Aim of this series: pick out, from 11 crystals of space group P3m1 that contain antimony, a crystal with a lattice parameter a of 4.5093 Å within 0.0200 Å, calculating one candidate at a time with optB88-vdW in CP2K.

Candidates, with their mean atomic mass already known:

<table>
<tr><th>candidate</th><th>mean atomic mass (u)</th></tr>
<tr><td>InAlSb2</td><td>96.33</td></tr>
<tr><td>GeBi2Sb2Te7</td><td>135.61</td></tr>
<tr><td>Al6SbP5</td><td>36.54</td></tr>
<tr><td>Ga5BSb2N4</td><td>54.91</td></tr>
<tr><td>Ga6SbP5</td><td>57.91</td></tr>
<tr><td>GaIn5SbAs5</td><td>95.02</td></tr>
<tr><td>AlGa5SbAs5</td><td>72.66</td></tr>
<tr><td>In2SbAs</td><td>106.58</td></tr>
<tr><td>In6SbP5</td><td>80.46</td></tr>
<tr><td>AlInSbAs</td><td>84.62</td></tr>
<tr><td>AlGaInSb3</td><td>96.13</td></tr>
</table>

For crystals of space group P3m1 that contain antimony, earlier results showed mean atomic mass and lattice parameter a rising together: where the mean atomic mass was higher, the lattice parameter a was mostly larger as well. The candidates were chosen accordingly.

Run 1 was on GaIn5SbAs5. The lattice parameter a came to 4.3972 Å. Result too low. Moved to a higher mean atomic mass with In2SbAs (106.58 u): 4.5423 Å. From a straight line through the last two points, the target lay at a mean atomic mass of about 103.95 u. InAlSb2, at 96.33 u, was the closest match left, and it gave 4.5358 Å. Result too high. Moved to a lower mean atomic mass with AlGaInSb3 (96.13 u): 4.5148 Å. The value fell within the tolerance, so the search ended with this crystal.